At which biaxial strain in the (100) plane does the density of FeCo2NiB2 (Fmm2) reach 8.16 g/cm³, within 0.01 g/cm³? We answer this with PET-OMat-S calculations in UPET 0.3.1. Runs are possible only at -3, -2, -1 and 0 %, so the answer is limited to these settings.

We start at 0 % and obtain 8.00 g/cm³. The current result is too low, and stretching a crystal usually lowers its density. The search accordingly continues with −1 % and obtains 8.08 g/cm³.

Drawing a straight line through the last two points gives about −2.0 %. The nearest setting we can use, −2 %, yields 8.16 g/cm³. The result is close enough to 8.16 g/cm³, and no further runs are needed.